**Which of the crystals that contain hafnium reaches the wanted effective hole mass?**

This page follows a search among 10 crystals that contain hafnium for an effective hole mass of 0.5 mₑ, within 0.1 mₑ. Each candidate gets its own RPBE calculation in SIESTA. All structures come from a prior relaxation with PBE. The table below lists the band gap of each candidate from earlier calculations.

```
candidate	structure	band gap (eV)
Ba3HfTi2O9	P4mm	1.751
Hf3N4	I-43d	1.034
Zr2HfSiO8	Pmm2	1.561
HfAl2PbO6	Imm2	3.071
HfSnPb2O6	P4mm	2.508
ZrHfGe2O8	Pm	3.720
ZrHfPb2O6	P4mm	2.298
HfTi2Ge3O9	P4mm	1.505
Zr2HfSnPb4O12	I4mm	2.338
HfTi2Sn3O9	P4mm	0.946
```

Earlier results for crystals that contain hafnium suggest a rule of thumb. If the band gap is larger, the effective hole mass is mostly larger as well, and this steers the search.

We begin with ZrHfGe2O8 and obtain an effective hole mass of 3.0 mₑ. We need a lower result, so we take Hf3N4, with a smaller band gap of 1.034 eV. The calculation gives 0.5 mₑ. The search therefore ends with this crystal as the one we are looking for.